Screening films that contain oxygen by electron affinity

The aim is to find, among 8 films that contain oxygen, one with an electron affinity of 4.348 eV, within 0.030 eV. Candidates are calculated one by one with LDA in the unnamed code.

The table lists the mean nearest-neighbour distance of each candidate, taken from earlier calculations.

\begin{tabular}{lrrr}
\hline
candidate & crystal structure & film & mean nearest-neighbour distance (Å) \\
\hline
InGaZnO4(11-20) & R3m & 6.6 Å & 1.912 \\
ScInCdO4(11-20) & R3m & 3.4 Å & 2.020 \\
HfO2(100) & P4\_2/nmc & 8.8 Å & 2.034 \\
SrLaCuO4(100) & I4mm & 3.8 Å & 2.066 \\
CaMoO4(001) & I4\_1/a & 13.8 Å & 1.863 \\
TiO2(110) & rutile & 6.4 Å & 1.831 \\
ZrSi3O8(100) & Cmmm & 8.9 Å & 1.757 \\
MgV2O6(110) & C2/m & 9.6 Å & 1.728 \\
\hline
\end{tabular}

The choice is guided by earlier results for films that contain oxygen: where the mean nearest-neighbour distance is larger, the electron affinity is mostly smaller.

Starting with ZrSi3O8(100) gives 5.076 eV. Too high. Next comes CaMoO4(001), with a larger mean nearest-neighbour distance of 1.863 Å. Result: 4.328 eV. This crystal meets the target of 4.348 eV, and the search ends after two runs.